The aim is to find, among 10 crystals that contain oxygen, one with a density of 5.63 g/cm³, within a tolerance of 0.09 g/cm³. The calculations use r2SCAN in VASP and are done one candidate at a time. The table below gives the mean atomic mass of every candidate, which is known beforehand.

| candidate | structure | mean atomic mass (u) |
|---|---|---|
| ScAsO4 | I4_1/amd | 30.65 |
| La2NiO4 | I4/mmm | 57.22 |
| TaNb3O8 | Pmmm | 48.97 |
| ScGaGeO | R-3m | 50.83 |
| NbO2 | I4_1/a | 41.63 |
| SrMn3O4 | P4/mmm | 39.55 |
| CdHgO2 | P4/mmm | 86.25 |
| Zn2CuGeO4 | R3m | 41.37 |
| WMoS3O | P1 | 65.33 |
| LuY3Al2O9 | P31m | 42.64 |

Among crystals that contain oxygen, a higher mean atomic mass has mostly gone with a higher density in earlier results. We use this to pick the next candidate. For the first candidate, CdHgO2, the density comes out as 10.33 g/cm³. Since the result exceeds the target, the next choice is LuY3Al2O9, whose mean atomic mass of 42.64 u is lower. It yields 5.61 g/cm³. This crystal is the one the search was for. It took two runs to find it.